Reaching a set volume per atom in Ta2W4Mo (R-3m) by changing the strain along [0001] under uniaxial stress

For Ta2W4Mo (R-3m), which strain along [0001] under uniaxial stress brings the volume per atom to 16.55 Å³, within 0.01 Å³? We calculate it with PET-OMat-S, using UPET. Only -2.4, -1.2, 0, +1.2 and +2.4 % are possible settings for a run here.

Starting from 0 %, we obtain 16.62 Å³. The value so far is too high. Since stretching a crystal usually gives it more volume, the next setting to try is -2.4 %, and it gives 16.48 Å³. Drawing a line through the last two points puts the target near -1.2 %. We take -1.2 %, the closest option, and get 16.55 Å³. That is inside the tolerance. No further runs are needed.